Target: a substitution energy of 3.21 eV, within 0.20 eV, among 13 point defects in crystals that contain aluminium. Calculations are r2SCAN in VASP 6.6.1, one candidate per run. Here is the change in volume per atom of each candidate, as known from earlier work:

| candidate | crystal structure | defect | change in volume (%) |
|---|---|---|---|
| ScAl3C3 | P6_3/mmc | Sn-doped, cell of 42 atoms | 1.54 |
| Al2Ga3As2P3 | Cm | Ni-doped, cell of 30 atoms | −1.28 |
| Al2Pt | antifluorite | Cd-doped, cell of 24 atoms | 1.69 |
| Al2SiO5 | Pnnm | Ga-doped, cell of 32 atoms | 1.16 |
| Al5InSb6 | Pm | Sn-doped, cell of 24 atoms | 0.14 |
| GaAlN2 | P3m1 | Si-doped, cell of 48 atoms | 0.32 |
| ScAl2InS6 | R3 | Hg-doped, cell of 40 atoms | 2.06 |
| BaAl4 | I4/mmm | Zn-doped, cell of 25 atoms | −0.83 |
| TiAl | C2/m | Nb-doped, cell of 36 atoms | 0.24 |
| Al2Se3 | R3 | P-doped, cell of 40 atoms | −0.83 |
| SrAlSi | P-6m2 | Sb-doped, cell of 24 atoms | 1.73 |
| Al2InN3 | P3m1 | Cd-doped, cell of 36 atoms | 2.53 |
| Al2Ga3InN6 | P3m1 | Cd-doped, cell of 48 atoms | 1.31 |

Earlier results for point defects in crystals that contain aluminium show that those with a larger change in volume per atom mostly have a higher substitution energy. I use this to choose the next candidate. I started with Hg-doped ScAl2InS6 and got 4.02 eV. That is too high, so next is a crystal with a smaller change in volume per atom: Cd-doped Al2Ga3InN6, at 1.31 %. It gives 3.74 eV. A straight line through the last two results puts the target at a change in volume per atom of about −0.11 %. Among those left, Sn-doped Al5InSb6 comes nearest (0.14 %), and it gives 1.28 eV. Linear estimate: change in volume per atom about 1.06 %. Nearest remaining: Ga-doped Al2SiO5, 1.16 %. Result: 3.26 eV. Close enough to 3.21 eV. This is the one.